Target: a volume per atom of 13.59 Å³ for Mg2AsO5 (Pnnm), with a tolerance of 0.01 Å³. We vary the strain along [010] under uniaxial stress and calculate each case with SevenNet-0 in SevenNet. Any run has to use one of -3, -2, -1 and 0 %. Settings in between are not available.

Starting from 0 %, we obtain 13.71 Å³. So far the result is too high. The physics helps here: stretching a crystal usually gives it more volume. Following that, we run -1 % and obtain 13.65 Å³. The linear estimate from the last two runs is about -2.0 %. The nearest setting we can use is -2 %: 13.59 Å³. The search ends at -2 % with 13.59 Å³, after three runs.

Laid out in one table, in the order they were done, the runs look like this:

```
strain (%)  volume per atom (Å³)
0                          13.71
-1                         13.65
-2                         13.59
```